A Young's modulus of 178.45 GPa, within 7.00 GPa, is the target for a search among 13 crystals of three elements. The calculations use MACE-MPA-0 in MACE, one candidate after another.

Each candidate's volume per atom, as found in earlier calculations, appears in the table below.

```
candidate  structure  volume per atom (Å³)
Zn5CuO6           Cm                12.353
RbAu3Se2       P-3m1                31.665
MgZn5Se6        P3m1                24.321
MnCoNi6         Pmm2                11.168
Zr2InN3         Immm                12.521
Mg2Zn3O5          Cm                12.326
SrZrO3        P4/mbm                14.438
ZrHf2S3          R32                17.311
Ca3AlN3       P4/mmm                16.517
LuGaO3           R3c                11.581
Zr5WN6          C2/m                11.872
MnFePd2         Pmmm                14.536
SnPb6Se7      I4/mmm                29.858
```

The search is guided by a trend seen in earlier results for crystals of three elements: where the volume per atom is larger, the Young's modulus is mostly lower.

The search starts with RbAu3Se2, which gives 9.61 GPa. The value is too low. With a smaller volume per atom of 16.517 Å³, Ca3AlN3 is next and gives 103.09 GPa. To raise the result, a crystal with a smaller volume per atom is taken: LuGaO3 (11.581 Å³). Its result is 174.61 GPa. This crystal meets the target of 178.45 GPa within the tolerance and is the one that was looked for.